Finding the biaxial strain in the (001) plane that gives AlB7N8 (Cm) the wanted band gap

For AlB7N8 (Cm), we search for the biaxial strain in the (001) plane that gives a band gap of 3.726 eV, within 0.005 eV. Each run uses PBE in SIESTA. The workflow accepts only 0, +1, +2 and +3 % as settings, so the answer has to come from this list.

Starting at 0 %, we obtain 3.641 eV. We begin at the edge of the range and get a value that is too low. This leaves one direction open, so we continue with +1 % and obtain 3.692 eV.

A straight line through the last two points meets the target at roughly +1.7 %. At +2 %, the nearest setting, we get 3.729 eV. The result falls within the tolerance, and we stop after three runs.

For reference, the next table shows each run from this page in the order in which it was made.

```
strain (%)  band gap (eV)
0                   3.641
1                   3.692
2                   3.729
```